**Finding a suitable minimum direct gap among crystals of two elements**

We ask which of 8 crystals of two elements has a minimum direct gap of 6.45 eV, within 0.20 eV. The minimum direct gap is calculated with vdW-DF-cx in Quantum ESPRESSO 7.5, one candidate at a time. The geometries were taken from an earlier relaxation with r2SCAN.

Each candidate's mean atomic mass, known beforehand, appears in the table below.

| candidate | mean atomic mass (u) |
|---|---|
| CaF2 (Pmc2_1) | 26.0 |
| BSb (zinc blende) | 66.3 |
| PbTe (rock salt) | 167.4 |
| WO3 (P6/mmm) | 58.0 |
| CO2 (P3_121) | 14.7 |
| CO2 (P6_222) | 14.7 |
| CdTe (wurtzite) | 120.0 |
| CO2 (rutile) | 14.7 |

Within crystals of two elements, earlier results link a higher mean atomic mass to a smaller minimum direct gap in most cases, which offers a guide for the search. We begin with BSb, for which the calculation gives 2.55 eV. As the value is too low, the next candidate should have a lower mean atomic mass. For CO2 (P3_121), with 14.7 u, the calculation gives 6.41 eV. This crystal is therefore the one being looked for, and the search stops.